This search determined the biaxial strain in the (110) plane at which the volume per atom of ZnSe (zinc blende) equalled 22.181 Å³ within 0.030 Å³, using Stillinger-Weber in LAMMPS 22 Jul 2025. At no setting other than -2.25, -1.5, -0.75 and 0 % was a run possible.

The run at -0.75 % came first and gave 22.576 Å³. -2.25 % was tried next and gave 22.164 Å³. It had been chosen because the value was too high and because stretching a crystal usually gives it more volume.

This lay within the tolerance, and no further settings were tried. Interpolation between the runs placed the exact value of 22.181 Å³ at roughly -2.188 %.